# Finding the strain along [11-20] under uniaxial stress that gives Se (P3_221) the wanted minimum direct gap

The goal is a minimum direct gap of 1.119 eV for Se (P3_221), with a tolerance of 0.009 eV, and the setting we vary is the strain along [11-20] under uniaxial stress. Each run is an HSE06@PBE calculation in GPAW 26.7.0. One thing to keep in mind: the structures were relaxed beforehand with a different method, PBE+D3(BJ). The set of possible runs is limited to -1.5, 0, +1.5 and +3 %.

We start at −1.5 % and get 0.994 eV. So the opening run was at the edge of the range, and it gave too low a value. There is no room to go further out, which means every remaining candidate is on one side. We take +1.5 % next and get 1.121 eV.

So the result falls within the tolerance, and the search is finished after two runs. An interpolation between the runs puts an exact 1.119 eV at roughly +1.45 %.